How the biaxial strain in the (0001) plane sets the mean nearest-neighbour distance of HfTiNbN3 (P3m1)

Suppose we need the mean nearest-neighbour distance of HfTiNbN3 (P3m1) to be 2.1631 Å, to within 0.0008 Å. At which biaxial strain in the (0001) plane does that happen? Calculations with optB88-vdW in CP2K can tell us. Before you choose, check which settings are available. The calculations exist only for -2.4, -1.6, -0.8 and 0 %.

Starting at 0 %, the result is 2.1790 Å. So far the value is too high. Since stretching a crystal usually moves its atoms apart, the next setting should lie on the side this points to, so we try -1.6 %. It gives 2.1672 Å. From the last two runs, a linear estimate puts the target at roughly -2.16 %. We take -2.4 %, the nearest available setting, and obtain 2.1627 Å. This result is close enough to the target of 2.1631 Å, and the search stops here after three runs.